Among 8 crystals that contain tantalum, the one sought has a density of states near the Fermi level of 0.332 states/eV per atom, allowing 0.020 states/eV per atom. Its density of states near the Fermi level is obtained candidate by candidate with PBE in VASP.

Each candidate's mean nearest-neighbour distance, taken from earlier calculations, is shown in the following table.

| candidate | mean nearest-neighbour distance (Å) |
|---|---|
| Ta2SiC (R-3m) | 2.33 |
| TaAlN (P4/nmm) | 2.32 |
| ZrTi2Ta2Si5 (R3m) | 2.57 |
| TaAlW4Mo2 (P4/mmm) | 2.75 |
| Ta2S5 (P2/m) | 2.39 |
| HfTaNbN3 (I4mm) | 2.19 |
| TiTa2Nb2Ru5 (P4/mmm) | 2.70 |
| TiTa3Ru4 (Cmmm) | 2.69 |

Earlier results for crystals that contain tantalum show that those with a larger mean nearest-neighbour distance mostly have a higher density of states near the Fermi level. This guides the choice among the candidates.

Ta2S5 comes first. Its density of states near the Fermi level is 0.530 states/eV per atom. Since the result exceeds the target, TaAlN follows, its mean nearest-neighbour distance being smaller at 2.32 Å. The result is 0.380 states/eV per atom. Too high a value calls for a smaller mean nearest-neighbour distance. The candidate HfTaNbN3, with 2.19 Å, is calculated next and gives 0.344 states/eV per atom. Here the crystal that was looked for is found, and no further candidates are needed.